### Search for the biaxial strain in the (110) plane at which MgZnGa4O8 (F-43m) reaches a set mean nearest-neighbour distance

Using VASP 6.6.1 with PBE, I determine at which biaxial strain in the (110) plane the mean nearest-neighbour distance of MgZnGa4O8 (F-43m) is 2.0223 Å, to within 0.0020 Å. The set of settings I can compute is fixed to -2.4, -1.2, 0, +1.2 and +2.4 %, and no other setting can be checked.

I begin with a run at +1.2 % and obtain 2.0137 Å. The result so far is too low. Since stretching a crystal usually moves its atoms apart, I move to +2.4 %, which gives 2.0210 Å. With this the target is met, and I close the search after two runs.